**Finding the share of Te replaced by Se that gives Li2AlGaTe4 (Pc) a target lattice parameter b**

Search for Li2AlGaTe4 (Pc): at what share of Te replaced by Se is the lattice parameter b equal to 9.00 Å, within 0.04 Å? Each run is an r2SCAN calculation in VASP. Runs are available only at 0, 50, 75 and 100 %.

Run 1 at 75 % gives 8.49 Å. That is too low. One run does not show which way to go. A second run is made at 100 %. It gives 8.30 Å. By a straight line through the last two results, the target lies near 8 %. So the next run is at 0 %. It gives 9.02 Å. This meets the target of 9.00 Å. No further runs.